Using r2SCAN in the unnamed plane-wave code, we calculate the volume per atom of Al2GaB2As5 (Imm2) at several values of the strain along [100] under uniaxial stress until it reaches 18.69 Å³, within 0.02 Å³. Calculations are available only at -3, -2, -1 and 0 %, so the answer has to be chosen from among these settings.

At 0 %, the first run gives a value of 18.93 Å³.

As the value we have is too high, we use the fact that stretching a crystal usually gives it more volume to decide where to go next. This points to −2 %, for which the calculation gives 18.69 Å³.

At −2 % we obtain 18.69 Å³, close enough to 18.69 Å³, so the search is complete after two runs.